Sought is the biaxial strain in the (001) plane at which Si5GeN8 (Pm) has an effective hole mass of 1.833 mₑ (within 0.004 mₑ). Calculations with GFN1-xTB in tblite 0.8.0 are used for this. Runs can be performed at the following settings only: -1.5, -0.75, 0, +0.75 and +1.5 %.

A first run at +0.75 % gives 1.818 mₑ. The result is too low, and the direction cannot be told from a single run. At −0.75 %, 1.859 mₑ is then found. Linear estimation from the last two runs points to about +0.20 %, so 0 % is used as the nearest setting. This yields 1.834 mₑ. The search ends at 0 %, where 1.834 mₑ is obtained, after three runs.